The question addressed was which of 11 crystals of three elements attains a density of 11.104 g/cm³, within 0.300 g/cm³. The density was calculated successively for single candidates, using PET-OMat-S with UPET 0.3.1. The table below gives the previously known mean atomic mass of each candidate.

<table>
<tr><th>candidate</th><th>structure</th><th>mean atomic mass (u)</th></tr>
<tr><td>AlCuPt</td><td>P3m1</td><td>95</td></tr>
<tr><td>NiCu4Ag2</td><td>I4mm</td><td>76</td></tr>
<tr><td>MgSnO3</td><td>cubic perovskite</td><td>38</td></tr>
<tr><td>Al4P3N</td><td>P-43m</td><td>27</td></tr>
<tr><td>Al2NiAg</td><td>Heusler</td><td>55</td></tr>
<tr><td>Zr2Hf3N5</td><td>I4/mmm</td><td>79</td></tr>
<tr><td>AlCo5Ag6</td><td>P3m1</td><td>81</td></tr>
<tr><td>Al5As2P3</td><td>I-4m2</td><td>38</td></tr>
<tr><td>Sc3InN4</td><td>I4/mmm</td><td>38</td></tr>
<tr><td>B4AsN3</td><td>Cm</td><td>20</td></tr>
<tr><td>Al5Co2Ir3</td><td>C2/m</td><td>83</td></tr>
</table>

Earlier results for crystals of three elements show that those with a higher mean atomic mass mostly have a higher density. This is used to guide the choice of candidates.

A first calculation for AlCo5Ag6 gave 9.017 g/cm³. A result below the target was obtained, so AlCuPt was selected, having a higher mean atomic mass of 95 u. The calculation gave 11.025 g/cm³. This crystal is therefore the one that was sought, and the search is ended.